### Which of the crystals of space group P3_221 reaches a given Debye temperature

This section searches 9 crystals of space group P3_221 for a Debye temperature of 193.15 K within 10.00 K. Each candidate is calculated in turn with PBEsol in GPAW.

The table below lists the known mean atomic mass of every candidate.

| candidate | mean atomic mass (u) |
|---|---|
| HgTe | 164 |
| GeO2 | 35 |
| S | 32 |
| SiSe2 | 62 |
| AlNO4 | 17 |
| SiS2 | 31 |
| SiO2 | 20 |
| Se | 79 |
| Te | 128 |

Earlier results establish a rule that holds for crystals of space group P3_221: as the mean atomic mass rises, the Debye temperature mostly falls. This rule steers the search. We begin with SiO2, which gives 535.37 K. To bring the result down, we take a crystal with a higher mean atomic mass, namely Te at 128 u. Its result is 198.25 K. The result matches the target within the tolerance, which identifies this crystal as the one sought.